Search over 8 zinc-doped crystals that contain antimony for a change in volume per atom of -0.144 %, within 0.020 %. One MACE-MPA-0 calculation per candidate, run in MACE 0.3.16. The table lists the distance to the site's neighbours of each candidate, taken from earlier calculations.

| candidate | crystal structure | defect | mean distance to neighbours (Å) |
|---|---|---|---|
| AlGaIn2Sb4 | Pmm2 | Zn-doped, cell of 32 atoms | 2.688 |
| Al3Ga2SbAs4 | R3m | Zn-doped, cell of 30 atoms | 2.486 |
| AlInSbAs | P3m1 | Zn-doped, cell of 36 atoms | 2.616 |
| Ga4B2SbP5 | P3m1 | Zn-doped, cell of 48 atoms | 2.296 |
| Al3Ga3SbAs5 | P3m1 | Zn-doped, cell of 48 atoms | 2.505 |
| Al4SbP3 | R3m | Zn-doped, cell of 32 atoms | 2.422 |
| AlGa3Sb4 | R3m | Zn-doped, cell of 32 atoms | 2.657 |
| Al2In5Sb3As4 | R3m | Zn-doped, cell of 42 atoms | 2.667 |

In earlier results for zinc-doped crystals that contain antimony, distance to the site's neighbours and change in volume per atom mostly move in opposite directions: a larger distance to the site's neighbours goes with a smaller change in volume per atom. The next candidate is chosen on that basis. Starting with Zn-doped Al4SbP3: 0.466 %. The result is too high. Moving to a larger distance to the site's neighbours, Zn-doped AlGaIn2Sb4 at 2.688 Å gives -0.153 %. That is within the tolerance around the target of -0.144 %, so this crystal is the answer. The search took two runs.